### Which strain along [100] under uniaxial stress gives ZrTiPb2O6 (I4mm) the wanted volume per atom

For ZrTiPb2O6 (I4mm), the strain along [100] under uniaxial stress is varied until the volume per atom comes within 0.001 Å³ of 14.050 Å³. All runs use PET-OMat-S in UPET. The choice of setting is limited to -1, 0, +1 and +2 %.

The search starts at +2 %. The result there is 14.047 Å³. The first run sat at the edge of the available settings. It came out too low. Settings on only one side are left to try. The run with 0 % gives 14.085 Å³. Since the target falls between the values at 0 % and +2 %, the next setting is +1 %. It gives 14.050 Å³. This is within tolerance. The search ends at +1 %, with 14.050 Å³, after three runs.